Matching a target effective electron mass within crystals of space group P-43m that contain phosphorus

The study searches 9 crystals of space group P-43m that contain phosphorus for one with an effective electron mass of 0.468 mₑ, within 0.010 mₑ. We compute the effective electron mass for one candidate after another, using PBEsol in Quantum ESPRESSO.

Previous calculations supply the minimum direct gap for each candidate, listed here.

\begin{tabular}{lr}
\hline
candidate & minimum direct gap (eV) \\
\hline
In3BP4 & 0.954 \\
Sn3P4 & 0.759 \\
GaIn3P4 & 0.751 \\
Al4AsP3 & 1.150 \\
LiPF4 & 3.442 \\
B4PN3 & 1.542 \\
Mg3Zn3P4 & 0.772 \\
Al4As3P & 1.220 \\
Al3InP4 & 1.637 \\
\hline
\end{tabular}

Among crystals of space group P-43m that contain phosphorus, a larger minimum direct gap mostly goes with a larger effective electron mass, according to earlier results. The search uses this to pick the next candidate. The search starts with Al4As3P and yields 0.297 mₑ. Too low. The next candidate, B4PN3, has a larger minimum direct gap (1.542 eV) and yields 0.347 mₑ. The value falls short, so we move to Al3InP4, with a larger minimum direct gap of 1.637 eV. It returns 0.462 mₑ. The search therefore ends with this crystal after three runs.